## Finding a suitable band gap among crystals with the wurtzite structure

This page records a search among 9 crystals with the wurtzite structure for a band gap of 3.459 eV (tolerance 0.090 eV). Each candidate was calculated individually with rev-vdW-DF2 as implemented in Quantum ESPRESSO. Before these calculations, all structures were relaxed with PBEsol.

Each candidate is listed below together with its known mean atomic mass.

```
candidate  mean atomic mass (u)
ZnO                        40.7
MgS                        28.2
MgO                        20.2
ZnS                        48.7
ZnSe                       72.2
CdS                        72.2
CuI                        95.2
MgSe                       51.6
ZnTe                       96.5
```

In earlier results for crystals with the wurtzite structure, crystals with a higher mean atomic mass have mostly shown a smaller band gap. This observation is used to choose among the candidates.

The first candidate is ZnO, whose band gap comes out as 0.779 eV.

The value lies below the target. MgO, whose mean atomic mass is lower at 20.2 u, is therefore calculated next and gives 3.519 eV.

Since the value is within the tolerance, this crystal is identified as the one sought, and no further candidates need to be examined.